Looking among 8 crystals of space group Immm for a Debye temperature of 520.01 K within 20.00 K. Debye temperature is calculated for one candidate at a time, with PBEsol in Quantum ESPRESSO.

The table gives the volume per atom of each candidate, taken from earlier calculations.

```
candidate  volume per atom (Å³)
Ba5Se4S                  34.576
VNi2                     10.980
CoW2B2                   10.075
Hf2TeN2                  18.899
Sc2AlN3                  10.288
Sc2TaNbO8                11.765
SiGe3O8                   9.030
Hf3SiO8                  11.141
```

For crystals of space group Immm, earlier results link a larger volume per atom mostly to a lower Debye temperature, which guides the next choice.

1. Hf2TeN2 first: 307.67 K.
2. The value lies below the target, and a candidate with a smaller volume per atom is taken: VNi2 (10.980 Å³), which gives 512.19 K.

That meets the target. The search ends with this crystal after two runs.